We search for the strain along [010] under uniaxial stress that brings the band gap of CaMnTe2 (C2/m) to 0.444 eV within 0.008 eV, using PBE in GPAW 26.7.0. Runs are available at -2.25, -1.5, -0.75 and 0 % and at no other setting.

The first run, at −0.75 %, gives 0.555 eV. The value lies above the target. With only one run, the direction is unclear, so a second run at 0 % follows and gives 0.609 eV. A straight line through the last two runs reaches the target at about −2.29 %. The nearest available setting, −2.25 %, gives 0.440 eV. This is within the tolerance, so the search ends.